Which crystal, of 14 crystals that contain zinc, reaches an effective hole mass of 0.592 mₑ, within 0.009 mₑ? Candidates are calculated singly with GLLB-SC in GPAW 26.7.0. Before these calculations, each structure was relaxed with LDA.

Earlier calculations give the band gap of each candidate:

```
candidate     structure  band gap (eV)
Zn5CdSe3S3           Cm          2.320
Mg2Zn3CdSe6        P31m          2.777
CdZnS2            P-4m2          2.923
Zn5CdTe6           C222          0.983
ZnHgS2             P3m1          1.089
Zn6TeSe5             R3          2.315
Zn4SiGe3N8           P1          3.822
MgZn3Cd2Se6        P31m          2.314
Zn3TeS2            P3m1          0.998
ZnCd3Te2Se2        Cmm2          1.377
Zn5CdHg2Te8          Pm          1.176
ZnPbTeSe           P3m1          0.984
Zn5CdTeSe3S2         Cm          1.594
Zn2TeSe            P3m1          1.215
```

Among crystals that contain zinc, a larger band gap has mostly gone with a larger effective hole mass in earlier results. The choice follows this trend.

MgZn3Cd2Se6 comes first. Its effective hole mass is 0.382 mₑ. The result falls short of the target, so a crystal with a larger band gap follows. Zn4SiGe3N8, with 3.822 eV, gives 0.591 mₑ. That matches 0.592 mₑ within the tolerance. The search stops after two runs.